Matching a set shear modulus: survey of crystals that contain arsenic

This memo sets out a search among 9 crystals that contain arsenic for a shear modulus of 40 GPa within 1 GPa, calculating one candidate at a time with PBEsol in the unnamed plane-wave code.

Previous calculations provide the mean nearest-neighbour distance for each candidate, as follows.

| candidate | structure | mean nearest-neighbour distance (Å) |
|---|---|---|
| Al4SbAs3 | Pm-3m | 2.69 |
| Zn2Si2SbAs3 | C2 | 2.41 |
| In2BiAs | P-4m2 | 2.73 |
| B4AsP3 | R3m | 1.96 |
| GaIn2AsP2 | Cm | 2.44 |
| Li9Sb2As | Immm | 2.68 |
| PtAs | NiAs type | 2.61 |
| Al2AsP | P-6m2 | 2.55 |
| AlIn2AsP2 | Cm | 2.44 |

For crystals that contain arsenic, previous results indicate that the shear modulus is mostly lower where the mean nearest-neighbour distance is larger. The choice of the next candidate follows this trend.

1. Starting with AlIn2AsP2, the shear modulus comes out at 34 GPa.
2. This is below the target, so a crystal with a smaller mean nearest-neighbour distance was chosen next: Zn2Si2SbAs3, whose mean nearest-neighbour distance is 2.41 Å. It gives 40 GPa.

This crystal fits the target, and the search stops here.